Sought is the strain along [111] under uniaxial stress that brings the volume per atom of TaC (rock salt) to 11.04 Å³, to within 0.01 Å³, as calculated with PET-MAD-S 1.6 in UPET 0.3.1. At settings other than -1.5, 0, +1.5 and +3 %, no runs are possible.

At 0 %, the first run gives 11.10 Å³.

Known from physics: stretching a crystal usually gives it more volume. With the current value too high, the search moves to -1.5 % and obtains 11.04 Å³. Here the result meets the target of 11.04 Å³ within the tolerance, and the search is finished.